We search for the strain along [100] under uniaxial stress that sets the band gap of SiGeN2O (Cc) to 3.53 eV within 0.02 eV. Each run uses PBE in CP2K. Calculations are available only at -2, -1, 0, +1 and +2 %.

Our first run uses 0 % and returns 3.63 eV. This value is too high. One run does not show the direction, so we try +1 %. It gives 3.54 eV. This is within the tolerance, so no further run is needed.